The task is to find the strain along [100] under uniaxial stress at which Sr2HfO4 (I4/mmm) has a density of 6.465 g/cm³, to within 0.008 g/cm³. I use PBE in VASP 6.6.1 for the runs. Only the following settings can be used for a run: -2, -1, 0, +1 and +2 %.

The first run, at +2 %, gives 6.309 g/cm³. So far the result has been too low. Stretching a crystal usually lowers its density, which is why I chose +1 % for the next run. The result was 6.348 g/cm³.

From the last two runs, a linear estimate gives roughly -2.0 %. I use -2 %, as close as the settings allow, and get 6.468 g/cm³. The search is complete after three runs, as the result falls within the tolerance.

The table below lists every run described above, in the order I made them.

```
strain (%),density (g/cm³)
2,6.309
1,6.348
-2,6.468
```